For CsCaF3 (cubic perovskite), we want the biaxial strain in the (001) plane that gives a density of 4.09 g/cm³ within 0.01 g/cm³. Calculations with MACE-MPA-0+D3(BJ) in MACE 0.3.16 settle this. The set of possible settings is limited to -2, -1, 0, +1 and +2 %.

The search begins with a run at 0 %, which gives 4.03 g/cm³.

The value so far is too low. Since stretching a crystal usually lowers its density, the next run uses -1 %, which gives 4.09 g/cm³.

This result is close enough to 4.09 g/cm³, so we stop here.